## Matching a target longitudinal speed of sound among crystals that contain germanium

This search uses MACE-MPA-0 in MACE 0.3.16 to calculate the longitudinal speed of sound of 10 crystals that contain germanium, one at a time, until one comes to 5.94 km/s within 0.10 km/s.

For every candidate, the mean atomic mass is known in advance, as the table shows.

| candidate | mean atomic mass (u) |
|---|---|
| Mg4GeSnO8 (P3m1) | 29.75 |
| Ba3Al3SiGe2 (R32) | 74.03 |
| SiGe5N8 (I-4) | 35.95 |
| Si3Ge5 (P-43m) | 55.93 |
| SiGe3N4O2 (P1) | 33.40 |
| GeSiO3 (cubic perovskite) | 29.74 |
| CoNiSiGe (Pmc2_1) | 54.59 |
| Ti2VSi4Ge2 (C222) | 44.92 |
| SiGe2C3 (Cm) | 34.90 |
| Co3Ge2Se2 (R-3m) | 68.57 |

Earlier results for crystals that contain germanium show that those with a higher mean atomic mass mostly have a lower longitudinal speed of sound, which helps guide the choice.

The search opens with SiGe3N4O2, and the result is 6.63 km/s.

Too high, so the next pick has a higher mean atomic mass. That is Ti2VSi4Ge2, at 44.92 u, and it comes out at 7.64 km/s.

Against the rule of thumb, Ti2VSi4Ge2 took the result further from the target. Clearly mean atomic mass is not the whole story, and we continue. With the result above the target, Co3Ge2Se2 follows, having a mean atomic mass of 68.57 u, which is higher. Its result is 4.76 km/s.

Using a linear estimate, a mean atomic mass of about 58.88 u should hit the target. The best match left is Si3Ge5, with 55.93 u, and its result is 5.64 km/s.

By a straight line through the two latest points, the target corresponds to a mean atomic mass of about 51.62 u. We pick CoNiSiGe, at 54.59 u, and get 5.87 km/s.

This is the crystal we were looking for, found after five runs.